We want to find, among 9 crystals that contain titanium, a crystal with a volume per atom of 19.01 Å³, allowing 0.30 Å³ either way. The volume per atom is calculated for one candidate after another with PBE in Quantum ESPRESSO.

Here is the mean atomic mass of each candidate, known before the search begins.

| candidate | structure | mean atomic mass (u) |
|---|---|---|
| TiNb3N4 | Pm-3m | 47.83 |
| Y2ZrHf2Ti3 | Fmm2 | 96.20 |
| TiMnCo2 | Heusler | 55.17 |
| BaTi2SnO6 | I4mm | 44.78 |
| ZrTiSiGe | Pmmm | 59.95 |
| Ba2TiSnO6 | Pmm2 | 53.72 |
| TiGe2 | Fddd | 64.38 |
| Ti3Bi | P6_3/mmc | 88.15 |
| ZrTiPb2O6 | P4mm | 64.95 |

Earlier results tell us something helpful about crystals that contain titanium: those with a higher mean atomic mass mostly have a larger volume per atom. We let this guide the search.

Starting with TiMnCo2, we get a volume per atom of 12.45 Å³.

To bring the value up toward the target, we try Y2ZrHf2Ti3, with a higher mean atomic mass of 96.20 u. The result is 22.91 Å³.

Too high. The next candidate should have a lower mean atomic mass, so we take Ti3Bi, at 88.15 u, and get 18.84 Å³.

We are now close enough to the target of 19.01 Å³, and this crystal is the one we wanted.